Aim: among 12 crystals that contain aluminium, find one with a formation energy of -1.57 eV/atom, within 0.10 eV/atom. Candidates are calculated one by one with SCAN in VASP. Known volume per atom per candidate, taken from previous calculations:

| candidate | structure | volume per atom (Å³) |
|---|---|---|
| AlN | P6_3/mmc | 9.645 |
| AlTlBi2 | P4/mmm | 28.327 |
| TiAl4 | I4/mmm | 16.131 |
| Sc3Al3Ga2Ir | P-62m | 17.398 |
| Hf3Al2W3C4 | P3m1 | 13.197 |
| NbAlRu | Amm2 | 15.347 |
| ZrAl2PbO6 | R32 | 10.346 |
| MgZrAl2O6 | P4/mmm | 9.441 |
| KAl2Ga | F-43m | 21.785 |
| AlInO3 | Cm | 11.028 |
| TiAlRu | Amm2 | 15.111 |
| Al6Sb3As2P | P31m | 25.524 |

The choice of candidate relies on earlier results for crystals that contain aluminium, in which a larger volume per atom mostly came with a higher formation energy.

For Hf3Al2W3C4, calculated first, the result is -0.49 eV/atom. A smaller volume per atom should lower the result. Candidate AlN (9.645 Å³) gives -1.60 eV/atom. This crystal meets the target within tolerance, found after two runs. End of search.